### Search among single layers for a specified value of the electron affinity

Among 8 single layers, the one with an electron affinity of 3.93 eV, within 0.04 eV, is sought. The electron affinity is calculated for one candidate at a time with HSE06 in the unnamed plane-wave code. The structures used here were obtained from a previous relaxation with r2SCAN. Earlier calculations provide the band gap of every candidate, as summarised in the table below.

```
candidate	band gap (eV)
ThTe2I2	2.24
ZrTe2I2	1.75
Sb2Te3	1.04
YTe2I2	1.70
HfTe2I2	1.85
Zr2SeS3	1.66
Bi2Te3	1.41
Hf2SeS3	1.77
```

The choice of the next candidate was guided by earlier results for single layers, according to which the electron affinity mostly falls as the band gap rises. A first calculation is performed for Sb2Te3 and yields an electron affinity of 4.23 eV. This result is too high, so a crystal with a larger band gap is taken next: Bi2Te3, with a band gap of 1.41 eV. It gives 4.39 eV. The result for Bi2Te3 departs from the target despite the rule of thumb. Since the band gap is evidently not all that matters, the search is continued with the remaining candidates. As the value exceeds the target, a candidate with a larger band gap is chosen, namely ZrTe2I2 (1.75 eV), which yields 4.10 eV. Assuming a linear relation between the last two points, the target corresponds to a band gap of roughly 1.95 eV. Among the candidates left, HfTe2I2 is closest at 1.85 eV, and it yields 3.92 eV. This is within the tolerance of the target, 3.93 eV, and this crystal is therefore identified as the one sought. The search ended after four runs.